W2MoO9 (Cmmm): determination of the biaxial strain in the (100) plane that yields a specified density

This section determines the biaxial strain in the (100) plane required for W2MoO9 (Cmmm) to reach a density of 5.55 g/cm³ within 0.01 g/cm³. All runs were performed in VASP at the PBE level. Only the settings -0.8, 0, +0.8 and +1.6 % can be used for the runs.

Starting at 0 % gave 5.48 g/cm³.

It is known that stretching a crystal usually lowers its density. Because the current value is too low, −0.8 % was chosen next, and it yielded 5.55 g/cm³. The required value of 5.55 g/cm³ is reproduced within the tolerance. No further settings were tried.